Finding the share of O replaced by N that gives TiIrO4 (Cmmm) a target lattice parameter a

This page tracks a search for the share of O replaced by N that brings the lattice parameter a of TiIrO4 (Cmmm) to 6.4097 Å within 0.0008 Å, with each run done in the unnamed code at the PBEsol level. The calculations can only be carried out at 0, 3.12, 6.25 and 12.5 %, so the answer has to come from among these settings.

A first run at 0 % comes out at 6.4039 Å. Since the extreme setting we began with gave a value that was too low, the search could only proceed in one direction. Running 6.25 % next gave 6.4124 Å. A straight line through the last two runs reaches the target at about 4.3 %. The nearest available setting is 3.12 %, and it gives 6.4082 Å. The target of 6.4097 Å lies between the results for 3.12 % and 6.25 %, two neighbouring settings, and neither is close enough to count. The search therefore ends with 3.12 % as the closest setting, at 6.4082 Å. Linear interpolation between the two results suggests the target would be reached at about 4.2 %.